## Adjusting biaxial strain in the (110) plane to reach a chosen density in ZnIn4CdO8 (F-43m)

Task: find the biaxial strain in the (110) plane at which the density of ZnIn4CdO8 (F-43m) reached 6.48 g/cm³, within 0.01 g/cm³. Calculations were run with MACE-MPA-0 in MACE. Settings available for the runs: -1, 0, +1 and +2 %. Nothing in between could be run.

The series began at 0 %, with a result of 6.55 g/cm³. So far the result was too high. It is known that stretching a crystal usually lowers its density. On that basis +2 % was chosen next. It gave 6.40 g/cm³. A straight line through the last two runs reached the target at about +0.9 %. The nearest available setting was +1 %, which gave 6.48 g/cm³. That met the target within the tolerance. The search was closed after three runs.